Which of 13 crystals that contain zirconium has a volume per atom of 11.38 Å³ within 0.60 Å³ is determined by PET-OMat-S calculations in UPET, one candidate at a time.

The mean atomic mass of each candidate is already known:

| candidate | mean atomic mass (u) |
|---|---|
| ZrHfTi2Re8 (P3m1) | 154.59 |
| ZrHfSn2S8 (C222) | 63.63 |
| ZrSiGe (C2/c) | 63.98 |
| ZrCu2PbSe4 (Pm) | 92.67 |
| Zr4As4C (I4/mmm) | 75.18 |
| MgZr (R-3m) | 57.76 |
| Zr3HfNbN5 (Imm2) | 61.51 |
| ZrPbH3 (Cmcm) | 60.29 |
| ZrHfTi4N6 (P3m1) | 45.44 |
| ZrO2 (P4_2/nmc) | 41.07 |
| ZrHfCo4Si4 (Cmmm) | 61.78 |
| ZrIrMo2Si4 (Pm) | 73.46 |
| Zr2SiGe (Pmn2_1) | 70.79 |

The choice is guided by earlier results for crystals that contain zirconium: where the mean atomic mass is higher, the volume per atom is mostly larger as well.

We start with ZrPbH3, which gives 13.05 Å³. To lower the result, MgZr is chosen for its lower mean atomic mass of 57.76 u. It gives 22.58 Å³. MgZr takes the result further from the target, contrary to expectation from its mean atomic mass. Other factors matter, and the search continues. Since the value exceeds the target, ZrO2 follows, with a lower mean atomic mass (41.07 u) and a result of 11.56 Å³. This lies within tolerance, so this crystal is the one sought.